Finding the share of Ti replaced by Zr that gives Ti4Al3Ga (Pmmm) a target volume per atom

Calculations with MACE-MPA-0, done in MACE, are used to find the share of Ti replaced by Zr at which the volume per atom of Ti4Al3Ga (Pmmm) comes to 17.77 Å³, within a tolerance of 0.20 Å³. For reference, the available settings are 0, 25, 50, 75 and 100 %, and no others.

Starting at 0 %, the calculation gives 16.00 Å³. Since the first run already used the outermost setting and fell short, only one side of the range is left to try. With 25 %, the value comes out at 16.77 Å³.

The last two points define a straight line that meets the target at about 57 %. At 50 %, the closest available setting, the value is 17.63 Å³. This lies within the tolerance, so the search ends after three runs.

The table below lists every run described above, in the order in which they were made.

| share replaced (%) | volume per atom (Å³) |
|---|---|
| 0 | 16.00 |
| 25 | 16.77 |
| 50 | 17.63 |